A search through crystals of space group Imm2 for a wanted value of transverse speed of sound

Problem: among 11 crystals of space group Imm2, find one with a transverse speed of sound within 0.10 km/s of 2.45 km/s. Method: PET-OMAD-S, in UPET, calculating one candidate after another.

From earlier calculations we already know the volume per atom of every candidate. These values are collected in the following table.

| candidate | volume per atom (Å³) |
|---|---|
| BaSrLi2P2 | 23.230 |
| Hg3TeSeS | 29.458 |
| Si3GeSn2 | 24.857 |
| Ga3Sb2P | 25.318 |
| W5Si9Ge | 13.528 |
| Si9Sn | 21.202 |
| B3PN2 | 7.625 |
| AlB2P3 | 14.082 |
| Al3PN2 | 13.078 |
| Ga3SbAsP | 23.567 |
| Ga3SbAs2 | 24.500 |

For crystals of space group Imm2, earlier results suggest that the transverse speed of sound tends to be lower when the volume per atom is larger. We let this guide the search.

A calculation for BaSrLi2P2 comes first and yields 2.92 km/s. This is too high, so we turn to a crystal with a larger volume per atom: Si3GeSn2, with 24.857 Å³. It gives 2.67 km/s. A straight line through the last two results puts the target at a volume per atom of about 26.289 Å³. Of the remaining crystals, Ga3Sb2P comes nearest (25.318 Å³), and it gives 2.47 km/s. We have found the crystal we were looking for, which ends the search.